Objective: find the biaxial strain in the (11-20) plane at which the minimum direct gap of Al2GaAs3 (P3m1) reaches 0.69 eV within 0.02 eV. Each run is a PBEsol calculation in GPAW. Runs are available only at the following settings: 0, +0.8, +1.6 and +2.4 %.

Starting at +1.6 %, the result is 0.83 eV. Result too high. To establish the direction, the next run is at 0 %: 1.07 eV.

A straight line through the last two runs reaches the target at about +2.53 %. The nearest available setting is +2.4 %, which gives 0.69 eV. The result agrees with the target of 0.69 eV within the tolerance. The search is complete after three runs.